Among 8 crystals of space group Amm2 that contain sulfur, we want one whose minimum optical phonon frequency comes to 40 cm⁻¹, within 2 cm⁻¹. The calculations use PBEsol in VASP 6.6.1, one candidate at a time.

Here is the mean atomic mass of each candidate, which is already known:

```
candidate,mean atomic mass (u)
ZnHg3S4,99
RbNbS3,55
Ag5PS4Cl2,64
K5PS4Cl2,35
MgZn2CdS4,49
KNbS3,46
Mg3ZnTeSe2S,57
Zn3CdS4,55
```

Here is a helpful pattern from earlier results: among crystals of space group Amm2 that contain sulfur, the minimum optical phonon frequency mostly falls as the mean atomic mass rises. So we let the mean atomic mass guide our choice.

First we calculate Ag5PS4Cl2 and get a minimum optical phonon frequency of 21 cm⁻¹. That is too low, so next we try a crystal with a lower mean atomic mass: MgZn2CdS4, whose mean atomic mass is 49 u. It gives 52 cm⁻¹. We are above the target, which points to a higher mean atomic mass. The next candidate is RbNbS3, with a mean atomic mass of 55 u, and it gives 80 cm⁻¹. RbNbS3 moved us away from the target, which the rule of thumb did not predict. This shows that the mean atomic mass is only part of the story. We continue the search. Since the result is too high, the next candidate should have a higher mean atomic mass. We take Mg3ZnTeSe2S (57 u) and get 40 cm⁻¹. This is the one we were after, with the target of 40 cm⁻¹ met, and the search ends after four runs.